To find where the band gap of Ge4Te2SeS (single layer) equals 0.981 eV within 0.010 eV, we vary the biaxial strain in its plane and calculate each setting with HSE06@PBE in GPAW 26.7.0. We use crystal structures that were previously relaxed with rev-vdW-DF2. We compute this quantity only at 0, +1, +2 and +3 %.

A first calculation at 0 % gives 0.824 eV.

Because the first run sits at an extreme setting and its value falls short of the target, every remaining candidate lies on one side. The next run uses +2 % and yields 0.982 eV.

The result meets the tolerance, and no further runs are needed.